Which of 11 crystals that contain hafnium has a density of states near the Fermi level of 0.64 states/eV per atom, within 0.01 states/eV per atom? The density of states near the Fermi level is calculated with PBE in CP2K 2026.2 for one candidate at a time.

Listed below is the volume per atom of each candidate, taken from earlier calculations.

```
candidate   structure  volume per atom (Å³)
Hf2TaNiSi4         Pm                 15.57
Hf5C2N3          R-3m                 11.95
HfSi3Ge2C2         Cm                 14.99
Zr2HfNb2N5        R3m                 11.44
Hf2SiC           R-3m                 15.44
HfTaO4           Cmmm                 12.20
HfTiN2           C2/m                 10.72
ScHfN2         P4/nmm                 11.51
HfAl             Cmcm                 19.03
HfSeSN2         I-4m2                 15.98
ZrHfN2          P-6m2                 11.94
```

Among crystals that contain hafnium, a larger volume per atom has mostly gone with a higher density of states near the Fermi level in earlier results, and this guides the search.

First comes Zr2HfNb2N5, with a density of states near the Fermi level of 0.35 states/eV per atom. Too low a result calls for a larger volume per atom, and HfSeSN2, with 15.98 Å³, gives 0.65 states/eV per atom. Since this is within the tolerance of the target value, this crystal is the one that was looked for, found after two runs.